**Finding the pressure that gives LaYAl2O6 (I-42m) the wanted mean nearest-neighbour distance**

This search concerns LaYAl2O6 (I-42m). We want the pressure at which its mean nearest-neighbour distance is 1.962 Å, within 0.002 Å. All runs use PBEsol in VASP 6.6.1. You can run the calculation at 0, 4, 8, 12 and 16 GPa, but at no other setting.

At 0 GPa, the first run gives 1.993 Å.

With 8 GPa we get 1.971 Å. We chose this setting because the last value was too high and pressure usually brings the atoms closer together.

A straight line through the last two points crosses the target near 11.3 GPa. The closest setting we can run is 12 GPa. It gives 1.961 Å.

This lies within the tolerance. The search took three runs.